On the strain along [111] under uniaxial stress required for a given volume per atom of GaAs (zinc blende)

This problem asks for the strain along [111] under uniaxial stress that brings the volume per atom of GaAs (zinc blende) to 22.861 Å³, within 0.030 Å³. Each run is a PBEsol calculation in Quantum ESPRESSO 7.5. The settings for which runs can be made are limited to 0, +1.2, +2.4 and +3.6 %. Values between or beyond these cannot be calculated.

At 0 %, the first calculation yields 22.694 Å³. The current value is too low. It is known that stretching a crystal usually gives it more volume, so the search continues with +1.2 %, which yields 22.867 Å³. This is within the tolerance, and the search ends here.